Dependence of the volume per atom of GeC (wurtzite) on biaxial strain in the (0001) plane

At which biaxial strain in the (0001) plane does GeC (wurtzite) reach a volume per atom of 12.231 Å³, within 0.030 Å³? This is determined by calculations with GFN1-xTB in tblite 0.8.0. The data set contains runs at -1, 0, +1 and +2 % and at no other settings.

A first calculation at +2 % gives 12.851 Å³. The current value is too high. Since stretching a crystal usually gives it more volume, the next setting is 0 %, which gives 12.428 Å³. A linear estimate based on the last two runs gives -0.9 %. The closest available setting is -1 %. It yields 12.223 Å³. This is within the tolerance, and the search ends.